Among 14 crystals that contain germanium, I look for one with a minimum direct gap of 1.001 eV, allowing 0.050 eV either way. Each candidate is calculated separately with LDA in FLEUR MaX-R8.1. Before these calculations, I relaxed the crystal structures with rVV10.

As a guide, here is the known mean atomic mass of each candidate.

| candidate | mean atomic mass (u) |
|---|---|
| Ge2SeS (Pmn2_1) | 64 |
| GeBi3SbTe7 (P3m1) | 143 |
| GeSnS2 (Pmc2_1) | 64 |
| ScGeSnSbSe5 (P3m1) | 84 |
| GeBi3SbS7 (P3m1) | 87 |
| Ge2Sb2Te5 (P-3m1) | 114 |
| GeSe (Pnma) | 76 |
| Sc4GeTe7 (P-3m1) | 95 |
| GeTe (rock salt) | 100 |
| SiGeP2 (P3m1) | 41 |
| HgGe2Br6 (P-3m1) | 92 |
| GeSnO2 (P4mm) | 56 |
| GeBi4Te7 (P-3m1) | 150 |
| GePbO2 (P4/nmm) | 78 |

I choose the next candidate using a trend from earlier results: in crystals that contain germanium, a higher mean atomic mass mostly comes with a smaller minimum direct gap. I start with GeSnO2, whose minimum direct gap comes out as 2.084 eV. Too high, so the next candidate should have a higher mean atomic mass. I pick Ge2Sb2Te5, with 114 u, which gives 0.330 eV. A linear estimate based on the last two results points to a mean atomic mass of about 92 u. With 92 u, HgGe2Br6 is the closest candidate left. It gives 1.688 eV. The linear estimate from the last two results is a mean atomic mass of about 103 u. Among the remaining crystals, GeTe with 100 u is nearest, and its result is 0.549 eV. From the last two results, a straight line suggests a mean atomic mass near 97 u. I take Sc4GeTe7, the nearest of those left at 95 u, and obtain 0.992 eV. This candidate is the one I wanted, found after five runs.